Finding the share of Zn replaced by Mg that gives Zn2GeSnN4 (Pc) the mean nearest-neighbour distance we want

The question here is simple: which share of Zn replaced by Mg gives Zn2GeSnN4 (Pc) a mean nearest-neighbour distance of 1.9689 Å, to within 0.0008 Å? We answer it step by step with PET-OMat-S calculations in UPET. You cannot pick any setting you like, though. A run can be carried out at 0, 25, 50, 75 and 100 % only.

Starting at 50 %, we obtain 1.9769 Å. We are above the target, and we cannot tell from one result which way to go. A run at 25 % gives 1.9714 Å. We are getting closer, but not yet there. Going further, to 0 %, gives 1.9687 Å. That is close enough to the target of 1.9689 Å, and we can stop. An interpolation between the runs suggests that exactly 1.9689 Å lies at about 1.9 %.

To sum up, the following table gathers the runs described so far, listed in the order in which they were done.

```
share replaced (%)	mean nearest-neighbour distance (Å)
50	1.9769
25	1.9714
0	1.9687
```